The search covers 12 crystals that contain nickel. Sought: a maximum zone-centre phonon frequency without LO shift of 188.25 cm⁻¹ within 5.00 cm⁻¹, calculated with SevenNet-0 in SevenNet 0.13.0, one candidate per run.

Candidates and their mean nearest-neighbour distance from prior calculations:

```
candidate	structure	mean nearest-neighbour distance (Å)
Ni3Sn2Sb2	C2/m	2.621
Ni3Ir	R-3m	2.514
Ce2ZrNiO6	Fm-3m	2.171
NiAgIr2	P4mm	2.644
NiO	rock salt	2.111
NiRu	P4/mmm	2.600
NiHgPb4	I422	3.022
FeNiAuPt	Pmmm	2.658
YCo4Ni	P-6m2	2.510
NiMo2	fluorite	2.500
Ni2PdPt	P2/m	2.627
Co2NiCu	P-6m2	2.491
```

Among crystals that contain nickel, those with a larger mean nearest-neighbour distance have mostly had a lower maximum zone-centre phonon frequency without LO shift in earlier results. The choice follows this trend. For Ce2ZrNiO6, calculated first, the result is 826.12 cm⁻¹. The result is too high. The next candidate is NiHgPb4, with a larger mean nearest-neighbour distance of 3.022 Å. It gives 167.79 cm⁻¹. Since the value is below the target, FeNiAuPt follows, with its smaller mean nearest-neighbour distance of 2.658 Å. It gives 166.88 cm⁻¹. FeNiAuPt does not follow the rule of thumb: its result is further from the target. Other factors besides the mean nearest-neighbour distance play a part. A smaller mean nearest-neighbour distance should raise the result. Candidate Ni3Sn2Sb2 (2.621 Å) gives 190.46 cm⁻¹. The target was 188.25 cm⁻¹, and this crystal meets it. Search stopped after four runs.